The search covers 8 films that contain zirconium for a surface energy of 1.071 J/m², within 0.020 J/m². Each candidate is run separately with SevenNet-0+D3(BJ) in SevenNet.

The table lists the mean nearest-neighbour distance of each candidate, as known from earlier calculations.

<table>
<tr><th>candidate</th><th>crystal structure</th><th>film</th><th>mean nearest-neighbour distance (Å)</th></tr>
<tr><td>ZrNF(110)</td><td>half-Heusler</td><td>3.6 Å</td><td>2.0486</td></tr>
<tr><td>Sr2ZrTiO6(100)</td><td>I4/m</td><td>8.4 Å</td><td>2.0573</td></tr>
<tr><td>MgZr2O5(001)</td><td>Cmcm</td><td>15.6 Å</td><td>2.0073</td></tr>
<tr><td>ZrHfO4(010)</td><td>P2_1/m</td><td>5.4 Å</td><td>2.0681</td></tr>
<tr><td>ZrSO(001)</td><td>P2_13</td><td>11.4 Å</td><td>2.2074</td></tr>
<tr><td>ZrTiO4(001)</td><td>P2/c</td><td>5.1 Å</td><td>1.9260</td></tr>
<tr><td>ZrO2(001)</td><td>I4_1/amd</td><td>16.2 Å</td><td>2.0913</td></tr>
<tr><td>ZrGeO4(010)</td><td>Cmmm</td><td>6.8 Å</td><td>1.9200</td></tr>
</table>

The choice is guided by earlier results for films that contain zirconium: a larger mean nearest-neighbour distance has mostly come with a higher surface energy.

MgZr2O5(001) comes first. Its surface energy is 1.673 J/m².

To come down, the next choice is ZrGeO4(010), whose mean nearest-neighbour distance of 1.9200 Å is smaller. It gives 1.081 J/m².

This crystal fits the target, so the search stops here.